Finding the strain along [1-100] under uniaxial stress that gives MoN (WC type) the required transverse strain

This search finds the strain along [1-100] under uniaxial stress that brings the transverse strain of MoN (WC type) to −0.192 %, with a tolerance of 0.040 %. All runs were done with PBE in Quantum ESPRESSO 7.5. Keep in mind that the calculations are available at -2, -1, +1 and +2 % and at no other settings.

Run 1 is at −1 % and yields 0.220 %. The current value is too high, and a crystal that is stretched in one direction usually shrinks across it. This points to +2 % as the next setting. The run gives −0.424 %. Fitting a straight line to the last two runs gives about +0.9 %. The nearest available setting, +1 %, yields −0.216 %. This falls inside the tolerance, so no further runs are needed. In total the search took three runs.